In this part we want to find which of 14 crystals that contain lead has an effective hole mass of 1.99 mₑ, within 0.04 mₑ. The effective hole mass is calculated for one candidate at a time with PBEsol in VASP.

We start from the band gaps of the candidates, which were calculated before:

| candidate | band gap (eV) |
|---|---|
| Zn2GePbP4 (I-4) | 0.362 |
| CsNaPb2Br6 (P4/mmm) | 1.472 |
| BaSrTiPbO6 (F-43m) | 1.699 |
| ZrHf3Pb4O12 (I4mm) | 2.168 |
| TiSnPb2O6 (R3m) | 2.572 |
| PbIF (P4/nmm) | 1.802 |
| TaPb2BiO6 (C2/m) | 1.618 |
| WPb2O5 (C2/m) | 2.826 |
| Sc2ZrPbO6 (P4/mmm) | 0.849 |
| NbInPb2O6 (Amm2) | 2.811 |
| CaPb3Se2S2 (R-3m) | 0.617 |
| ZrTiSnPbO6 (Imm2) | 1.569 |
| Cd2PbS3 (P-3m1) | 0.445 |
| CsPbIBrCl (Pmmm) | 1.278 |

Previous results for crystals that contain lead suggest that the band gap and the effective hole mass tend to rise together: a larger band gap mostly means a larger effective hole mass. We let this guide our choice.

The first candidate is BaSrTiPbO6, and its effective hole mass comes out as 1.11 mₑ.

That falls short of the target. Moving to a larger band gap, we tried WPb2O5 at 2.826 eV, which gives 2.00 mₑ.

This matches 1.99 mₑ within the tolerance, so the search is over.